**Finding a target ionisation energy among films with (110) faces that contain phosphorus**

Among 12 films with (110) faces that contain phosphorus, the search looks for one with an ionisation energy of 5.50 eV (within 0.09 eV). Each candidate is calculated separately with PBE in Quantum ESPRESSO 7.5.

The table below lists the mean nearest-neighbour distance of each candidate, taken from earlier calculations.

```
candidate       crystal structure                    film  mean nearest-neighbour distance (Å)
In2SbP(110)                     –   9 Å, P at the surface                               2.6751
K3GaP2(110)                  C2/c                   7.3 Å                               2.6959
Ba3ZnP2S(110)              P4/mmm                   9.9 Å                               2.7239
Al3As2P(110)                    –  12 Å, P at the surface                               2.4187
Ga2AsP(110)                Pmc2_1                   3.4 Å                               2.3526
BP(110)               zinc blende                  20.9 Å                               1.9517
AgPS3(110)                   C2/m                   5.7 Å                               2.1238
In2PN(110)                      –   8 Å, N at the surface                               2.2886
Li3PSe2S2(110)               Fmm2                  14.4 Å                               2.2544
InP(110)                        –   8 Å, P at the surface                               2.5567
NbP(110)                   I4_1md                   8.3 Å                               2.4812
GaP(110)              zinc blende                  11.7 Å                               2.3623
```

Within films with (110) faces that contain phosphorus, previous results show an opposite trend between the two properties: as the mean nearest-neighbour distance increases, the ionisation energy mostly decreases. The next candidate is chosen with this in mind. The first candidate is Al3As2P(110), and its ionisation energy comes out as 5.38 eV. To bring the result up, the search picks a crystal with a smaller mean nearest-neighbour distance: Ga2AsP(110) (2.3526 Å). It gives 5.44 eV. This crystal fits the search, and no further candidates are needed.